**Control of the density of TaWSe4 (P-6m2) by strain along [11-20] under uniaxial stress**

PBE+D3(BJ) calculations with VASP 6.6.1 locate the strain along [11-20] under uniaxial stress giving TaWSe4 (P-6m2) a density of 9.125 g/cm³ (tolerance 0.010 g/cm³). The accessible settings are restricted to -1, 0, +1 and +2 %.

We begin at +1 % and obtain 9.088 g/cm³. The current value is too low, and stretching a crystal usually lowers its density. The search therefore moves to 0 %, with 9.145 g/cm³. Between the adjacent settings 0 % and +1 %, the result crosses the target of 9.125 g/cm³ without either falling within tolerance. 0 % is closest, with 9.145 g/cm³. Linear interpolation gives about +0.4 %.